Target band gap: a search across films that contain indium

The aim of this search is a band gap of 1.281 eV within 0.070 eV among 8 films that contain indium. The band gap of each candidate was calculated individually with PBEsol in GPAW.

The table below gives the mean nearest-neighbour distance of every candidate, taken from earlier calculations.

| candidate | crystal structure | film | mean nearest-neighbour distance (Å) |
|---|---|---|---|
| AlIn3Pt2(111) | – | 15 Å, Al at the surface | 2.7046 |
| GaInS3(010) | Cc | 13.3 Å | 2.2965 |
| GaIn3Sb2As2(010) | Cm | 4.4 Å | 2.5657 |
| AlInSbP(11-20) | P3m1 | 4.2 Å | 2.4326 |
| InTlSe2(101) | I4/mcm | 7.8 Å | 2.6801 |
| InAg3(10-10) | P-3m1 | 5.2 Å | 2.7797 |
| Al2InP3(100) | I-4m2 | 4.0 Å | 2.3321 |
| GaIn4Te5(100) | C2/m | 6.2 Å | 2.8894 |

For films that contain indium, earlier calculations show that the band gap mostly falls as the mean nearest-neighbour distance rises: a larger mean nearest-neighbour distance usually comes with a smaller band gap. This guided my choice.

The first candidate is AlInSbP(11-20), whose band gap comes out as 1.704 eV.

Since the result exceeds the target, the next candidate has a larger mean nearest-neighbour distance. I took GaIn3Sb2As2(010) (2.5657 Å) and obtained 1.230 eV.

With this result, the crystal meets the target value 1.281 eV, and no further candidates were needed.